Among 14 films that contain oxygen, one is sought whose ionisation energy is 6.8 eV, within 0.1 eV. Each candidate is calculated in turn, using PBEsol in the unnamed code.

Below, the mean nearest-neighbour distance of each candidate is given. All values stem from earlier calculations.

| candidate | crystal structure | film | mean nearest-neighbour distance (Å) |
|---|---|---|---|
| InAgO2(11-20) | R-3m | 6.6 Å | 2.06 |
| BaO(001) | rock salt | 5.5 Å | 2.44 |
| MgZn2Cd3O6(10-10) | P31m | 5.1 Å | 1.95 |
| BeO(110) | P4_2/mnm | 4.9 Å | 1.54 |
| Sr2ScBiO6(11-20) | R-3 | 5.8 Å | 2.08 |
| MgBi2O6(100) | P4_2/mnm | 4.9 Å | 2.03 |
| ThSO(100) | P4/nmm | 9.8 Å | 2.49 |
| TiZnO3(10-11) | R-3 | 8.4 Å | 1.85 |
| Gd2O3(0001) | P-3m1 | 11.7 Å | 2.30 |
| SiGeN2O(100) | P2_1 | 19.2 Å | 1.69 |
| ScIn2Cu3O6(010) | C2/m | 4.9 Å | 1.87 |
| Zn2GaNO2(100) | Cmc2_1 | 14.4 Å | 1.91 |
| KSrCO3F(11-20) | P-6m2 | 10.5 Å | 1.82 |
| ZrHfO4(010) | Pmmn | 7.2 Å | 2.01 |

The choice is guided by earlier results. For films that contain oxygen, those with a larger mean nearest-neighbour distance mostly show a lower ionisation energy.

The first calculation is for BeO(110). Its ionisation energy is 7.3 eV. Since this is too high, SiGeN2O(100) is chosen next. Its mean nearest-neighbour distance, 1.69 Å, is larger. It gives 6.8 eV. So this crystal meets the target of 6.8 eV. The search stops.